Calculations with PBEsol in VASP are used to find, among 11 crystals of four elements, one whose formation energy is −3.4311 eV/atom within 0.1000 eV/atom. Candidates are taken one at a time. The search is guided by the mean atomic mass, known for all candidates and given below.

```
candidate            mean atomic mass (u)
ZnAu2SiSe4 (I-4)                      100
ZnCd2HgS4 (Pm)                         77
Cs3RbPd2C4 (Cm)                        75
CaMg7O2F12 (Pm)                        21
MgCo6Si2Ge4 (P-6m2)                    56
Ba3ZrTi2O9 (P4mm)                      50
TiAg2HgO4 (P-3m1)                      66
Ti4TaSiGe6 (P2)                        70
TaNbCu6S8 (P-42m)                      57
CoNiSbI (P3m1)                         92
Lu4TeSeC2 (R3m)                       116
```

Earlier results for crystals of four elements show that those with a higher mean atomic mass mostly have a higher formation energy. This trend, which holds for crystals of four elements, guides the choice of candidates.

1. First, ZnCd2HgS4 is calculated, giving a formation energy of −0.5368 eV/atom.
2. Too high, so the search moves to a lower mean atomic mass. Ba3ZrTi2O9, at 50 u, yields −3.2616 eV/atom.
3. This is too high, so the next candidate has a lower mean atomic mass: CaMg7O2F12, with 21 u. It gives −3.3957 eV/atom.

The calculation for CaMg7O2F12 gives −3.3957 eV/atom, which lies within the tolerance. The search ends here, after three runs.